Finding the biaxial strain in the (110) plane at which KMgF3 (cubic perovskite) reaches a set in-plane stress

I want the biaxial strain in the (110) plane that brings the in-plane stress of KMgF3 (cubic perovskite) to 0.638 GPa, within 0.100 GPa, and I find it through PBE calculations in SIESTA. The workflow only runs at a fixed set of settings, so I can choose among -1, -0.5, +0.5 and +1 % and no other values.

Starting at -0.5 %, I get -0.658 GPa. The value so far is too low. Since more stretching needs more tensile stress, I moved to +1 %, which gave 1.317 GPa. The straight line through the last two results crosses the target at about +0.48 %. At the nearest setting, +0.5 %, I get 0.600 GPa. That is within the tolerance, so the search stops here.